Here the question is which of 17 crystals of two elements has a Young's modulus of 188.6 GPa, within 20.0 GPa. To answer it, I calculate the Young's modulus with PET-OMAD-S in UPET 0.3.1, one crystal at a time. The following table lists the volume per atom for every candidate, as known from earlier calculations.

| candidate | volume per atom (Å³) |
|---|---|
| VB2 (P6/mmm) | 7.662 |
| SiPb2 (fluorite) | 28.367 |
| TaC (WC type) | 11.318 |
| HfC (zinc blende) | 15.626 |
| Os7Re (P-6m2) | 13.945 |
| SrBi3 (Cu3Au type) | 30.915 |
| Al2Ru (Fddd) | 13.688 |
| SrAs (P-62m) | 29.895 |
| NaGe3 (Cu3Au type) | 18.748 |
| HfB2 (P6/mmm) | 9.757 |
| Ta3Al5 (P4/mmm) | 16.016 |
| LiMg (WC type) | 20.880 |
| PdTe (zinc blende) | 26.620 |
| NaPt2 (cubic Laves) | 17.424 |
| AlN (zinc blende) | 10.496 |
| In2Ru (Fddd) | 17.976 |
| GeSn (P2_1) | 24.889 |

Within crystals of two elements, the earlier data show that a larger volume per atom usually means a lower Young's modulus. This guides which crystal I look at next.

1. My first calculation is for SrAs, and it gives 57.3 GPa.
2. The result lies below the target. Next I take GeSn, with a smaller volume per atom of 24.889 Å³, and obtain 61.6 GPa.
3. To bring the value up, I go to a crystal with a smaller volume per atom: LiMg (20.880 Å³). It gives 31.0 GPa.
4. I expected LiMg to come closer, but its result moved away from the target. The volume per atom is clearly not all that counts, so I continue. To bring the value up, I go to a crystal with a smaller volume per atom: Os7Re (13.945 Å³). It gives 562.9 GPa.
5. From the last two results, a straight line suggests a volume per atom near 18.825 Å³. I take NaGe3, the nearest of those left at 18.748 Å³, and obtain 52.8 GPa.
6. Fitting a straight line through the two latest results, I estimate a volume per atom of about 17.469 Å³. No remaining crystal is closer than NaPt2, with 17.424 Å³, which gives 188.9 GPa.

So this is the crystal the search was after, and I stop here.